**Co3Ni3Pd2 (Pm): setting the volume per atom by biaxial strain in the (001) plane**

Calculations in LAMMPS with EAM are used here. They should find the biaxial strain in the (001) plane at which Co3Ni3Pd2 (Pm) reaches a volume per atom of 12.02 Å³, within 0.03 Å³. The choice of settings is fixed. Calculations can be done at -2, -1, 0, +1 and +2 %, and at no other values.

Run one is at 0 %. It yields 12.16 Å³. Our value is too high. Because stretching a crystal usually gives it more volume, the search moves toward -1 %. That run gives 12.01 Å³. That is close enough to 12.02 Å³. The search stops after two runs. An interpolation between runs suggests exactly 12.02 Å³ at roughly -0.93 %.